### Tuning the minimum direct gap of Zn2AlGa3O8 (R-3m) by shear strain between [1-100] and [0001]

Task: find the shear strain between [1-100] and [0001] at which the minimum direct gap of Zn2AlGa3O8 (R-3m) reaches 2.80 eV, within 0.01 eV. Calculations with PBEsol in VASP 6.6.1 answer this. The available settings are 0, +1.8, +3.6 and +5.4 %, and nothing in between can be run.

The first run, at +3.6 %, gives 2.85 eV. That is too high. One run cannot show which way to go, so a second one follows at +5.4 %. It gives 2.80 eV. That meets the target: +5.4 %, with 2.80 eV, after two runs.